In this exercise, the ionisation energy of 12 films with (010) faces is calculated one at a time with PBE+D3 in VASP until one comes within 0.08 eV of 5.88 eV. Structures were not relaxed with the method used here but earlier, with PBE. From earlier calculations, the band gap is already known for each candidate:

| candidate | crystal structure | film | band gap (eV) |
|---|---|---|---|
| AlGa2P3(010) | Imm2 | 11.7 Å | 1.2 |
| BaPSe3(010) | P2_1/c | 8.1 Å | 0.1 |
| AlGaIn3As3N2(010) | Cm | 7.8 Å | 0.7 |
| GeSnO4(010) | Cmmm | 13.3 Å | 0.8 |
| Al3InSb2P2(010) | Cm | 10.6 Å | 0.9 |
| Si2GeN4(010) | P2_1/m | 7.5 Å | 0.9 |
| Cd2SnO4(010) | Pbam | 15.2 Å | 0.5 |
| Al5Ga5In5As9P6(010) | – | 10 Å, P at the surface | 0.8 |
| Al5Ga5In5Sb6As9(010) | – | 10 Å, Sb at the surface | 0.3 |
| AlGaInAs3(010) | – | 10 Å, As at the surface | 0.8 |
| Mg2ZnCdO4(010) | Amm2 | 16.0 Å | 1.0 |
| SiGeN2O(010) | Cm | 7.5 Å | 1.5 |

Earlier results for films with (010) faces show that those with a larger band gap mostly have a higher ionisation energy, and this guides the choice. Starting with GeSnO4(010), the result is 7.42 eV. With the value above the target, BaPSe3(010) is chosen for its smaller band gap of 0.1 eV. It yields 4.33 eV. From a linear estimate based on the last two results, the target lies near a band gap of 0.5 eV. We take Cd2SnO4(010) (0.5 eV) and get 5.85 eV. This crystal matches the target of 5.88 eV within the tolerance, so it is the one we were looking for.